This section searches 11 crystals that contain beryllium for one whose minimum direct gap is 7.635 eV, within 0.200 eV. Each candidate is calculated separately with WC in FLEUR. The structures used here had been relaxed previously with a separate method, r2SCAN.

For each candidate, the mean atomic mass is known in advance. The values are:

```
candidate          mean atomic mass (u)
Be2SiSnP4 (I-4)                    36.1
BeAl2SiN4 (I-42m)                  18.4
BeS (zinc blende)                  20.5
BeAl2C2 (P-3m1)                    17.4
Y2BeP2S (P-6m2)                    46.8
BeO (wurtzite)                     12.5
BeCd3SeS3 (R3m)                    65.2
Lu2BeP2S (P-6m2)                   75.5
BeO (P4_2/mnm)                     12.5
CaBe2P2 (P-3m1)                    24.0
MgBe2P2 (P-3m1)                    20.9
```

Among crystals that contain beryllium, earlier calculations indicate that those with a higher mean atomic mass generally have a smaller minimum direct gap, and the selection was made on this basis. For the first candidate, BeAl2SiN4, the minimum direct gap comes out as 3.329 eV. To raise the result, a candidate with a lower mean atomic mass is selected: BeO (wurtzite) (12.5 u), giving 7.547 eV. This crystal is therefore the one sought.